### Finding the share of In replaced by Al that gives GaIn2Sb3 (Cc) a chosen lattice parameter c

Let me now determine at which share of In replaced by Al the lattice parameter c of GaIn2Sb3 (Cc) equals 8.40 Å to within 0.02 Å. I calculate it with PET-OMAD-S, running UPET. Keep in mind that the only settings I am able to compute are 0, 25, 50, 75 and 100 %.

Starting at 25 %, I find 8.57 Å.

That is too high, and a single run does not tell me which way to go, so I try 75 % next. This gives 8.41 Å.

This is close enough to the target of 8.40 Å, and the search ends after two runs.